The task is to find the biaxial strain in the (100) plane at which InCu7O4 (P2/m) has a minimum direct gap of 2.326 eV, within 0.020 eV. The runs use PBE0 in VASP 6.6.1. All structures come from an earlier relaxation with PBE, a different method. Runs can be done only at -1.5, 0, +1.5 and +3 %.

Starting at +3 %, the result is 2.165 eV. Result of the first run: too low, at an extreme setting. That leaves the settings on one side only. Next: 0 %, which gives 2.424 eV. Next comes +1.5 %, the available setting nearest to +1.1 %, where a straight line through the last two runs reaches the target. It gives 2.320 eV. Since this lies within the tolerance of the target value, no further runs are needed.